### Dependence of the density of In2BiSb (P2_1/m) on the biaxial strain in the (001) plane

Calculations with PET-OMAD-S, performed in UPET 0.3.1, are used to find the biaxial strain in the (001) plane at which In2BiSb (P2_1/m) has a density of 8.16 g/cm³, allowing a deviation of 0.01 g/cm³. Calculations are available only at the settings 0, +0.8, +1.6 and +2.4 %.

The first run, at 0 %, gives 8.21 g/cm³.

It is established that stretching a crystal usually lowers its density. Since the value so far is too high, the search moved to +0.8 %, where the calculation gave 8.16 g/cm³. The result falls within the tolerance, which ends the search after two runs.